The search covers 15 crystals that contain zirconium and seeks a minimum direct gap of 4.13 eV, within 0.20 eV. The minimum direct gap of each candidate is calculated separately with HSE06@PBE in GPAW. The structures were taken from an earlier relaxation with PBEsol.

For all candidates, the mean atomic mass is already available, as listed below.

| candidate | structure | mean atomic mass (u) |
|---|---|---|
| Zr3HfS8 | I-42m | 59 |
| BaCaZr2O6 | Amm2 | 46 |
| Zr2HfSiO8 | C2/m | 43 |
| Zr2GeSnO8 | Pmm2 | 42 |
| ZrSiO4 | P-3m1 | 31 |
| NaZr2BiO6 | P4/mmm | 51 |
| ZrHfO4 | Pmmn | 56 |
| K2Zr2Au2PN3 | Fmm2 | 73 |
| Zr2HfGeO8 | I-4 | 47 |
| SrZr2Nb2Pb2O12 | R-3m | 56 |
| ZrNF | half-Heusler | 41 |
| ZrHfSi2O8 | I-4m2 | 38 |
| ZrHfSe2O2 | Pmm2 | 77 |
| Zr2HfSn3O9 | Cmmm | 57 |
| Ca2ZrSnO6 | Fm-3m | 39 |

For crystals that contain zirconium, earlier results indicate that the mean atomic mass and the minimum direct gap mostly move in opposite directions: a higher mean atomic mass tends to accompany a smaller value of minimum direct gap. The choice of candidates follows this. Starting with Ca2ZrSnO6, the minimum direct gap is found to be 5.44 eV. To bring the value down, the next candidate is Zr2HfGeO8, with a higher mean atomic mass of 47 u. Its result is 6.36 eV. With Zr2HfGeO8, the result moved away from the target. The mean atomic mass is therefore not all that counts, and further candidates are needed. To bring the value down, the next candidate is Zr3HfS8, with a higher mean atomic mass of 59 u. Its result is 2.03 eV. The last two results, joined by a straight line, point to a mean atomic mass of about 53 u. NaZr2BiO6, with 51 u, is the closest remaining candidate and gives 3.93 eV. With this result the search for a crystal matching 4.13 eV is complete.